For Ga4SbAs2P (Pm), the aim is a formation energy of -0.1720 eV/atom, within 0.0009 eV/atom, by adjusting the share of Ga replaced by In. Each run is calculated with PBEsol in VASP 6.6.1. Calculations are available only at 0, 25, 50, 75 and 100 %.

The first run, at 75 %, gives -0.1679 eV/atom. Since the value is too high and one run leaves the direction open, the next run is at 50 %, giving -0.1722 eV/atom. With this value inside the tolerance, no further runs are needed. An interpolation between the runs places exactly -0.1720 eV/atom at about 51.2 %.